Calculations with LDA, performed in CP2K, were used to establish at which biaxial strain in the (110) plane the mean nearest-neighbour distance of InAs (zinc blende) came to 2.596 Å within a tolerance of 0.001 Å. Only the settings -1.5, -1, -0.5 and 0 % were accessible to the calculations.

The search began at 0 %, where the result was 2.619 Å. The current value was too high, and because stretching a crystal usually moves its atoms apart, the search turned to the side this implied. At -1 % the result was 2.604 Å.

The last two results, joined by a straight line, pointed to roughly -1.53 %. Since -1.5 % was the nearest available setting, the run was made there, giving 2.596 Å. This value satisfied the tolerance set for the target, and the search finished after three runs in total.